Target band gap: candidates among crystals that contain selenium

Using VASP 6.6.1 with HSE06, we calculate the band gap of 10 crystals that contain selenium one by one until one comes to 1.8 eV, within 0.1 eV. Before these calculations, all structures were relaxed with a different method, r2SCAN.

The known mean atomic mass of all candidates is listed in the following table.

| candidate | mean atomic mass (u) |
|---|---|
| InTlSe2 (I4/mcm) | 119 |
| MgZn2TeSe2 (P3m1) | 73 |
| SnBi2Se4 (I-4m2) | 122 |
| GeBi2Te2Se2 (R-3m) | 129 |
| Hg7SeS6 (Imm2) | 120 |
| ZnSe (rock salt) | 72 |
| MnSeO4 (Cmcm) | 33 |
| Zn3PbSe4 (Pm-3m) | 90 |
| GaCuSeS (P-4) | 61 |
| Mg2Zn2SeS3 (Pmm2) | 44 |

The choice is guided by earlier results for crystals that contain selenium: where the mean atomic mass is higher, the band gap is mostly smaller. Starting with MnSeO4, we obtain 2.8 eV. To bring the value down, the next candidate has a higher mean atomic mass. This is GaCuSeS at 61 u, giving 1.8 eV. That meets the target of 1.8 eV within the tolerance. The search ends here, after two runs.